## The effective hole mass across crystals of space group R-3m and the search for a chosen value

Which of 14 crystals of space group R-3m reaches an effective hole mass of 1.330 mₑ, within 0.050 mₑ? To answer this, the effective hole mass is calculated with PBEsol in Quantum ESPRESSO 7.5, one candidate after another. Earlier calculations have already provided the band gap for every candidate, and these values are collected below.

| candidate | band gap (eV) |
|---|---|
| Mg3ZnSe4 | 0.8 |
| CaPb3Se2S2 | 0.6 |
| KLaTe2 | 1.5 |
| NaPt2S3 | 1.0 |
| LiAlO2 | 6.3 |
| SrPb3Se2S2 | 0.7 |
| Sc3Zn2AlO8 | 3.2 |
| SrPbI2F2 | 2.4 |
| RbTaN2 | 0.9 |
| ZnGeN2 | 0.8 |
| Li9P2N | 0.9 |
| MgGeO2 | 0.9 |
| LiYSe2 | 1.3 |
| Ca3LiMgB3N6 | 2.0 |

Previous results for crystals of space group R-3m suggest a common trend: where the band gap is larger, the effective hole mass is mostly larger as well, and the search draws on this.

Starting with Ca3LiMgB3N6, the calculation gives an effective hole mass of 0.783 mₑ. The result lies below the target, so the next candidate should have a larger band gap. This is Sc3Zn2AlO8, whose band gap is 3.2 eV, and it yields 0.932 mₑ. This falls short of the target, and the search therefore turns to a crystal with a larger band gap, namely LiAlO2 (6.3 eV). Its result is 1.743 mₑ. Across the three runs carried out, no crystal met the requirement. The guiding rule and the values already obtained indicate that the desired band gap should lie between 3.2 eV and 6.3 eV, and because none of the untried candidates falls inside these bounds, the search was brought to an end. The nearest value was found for Sc3Zn2AlO8, namely 0.932 mₑ.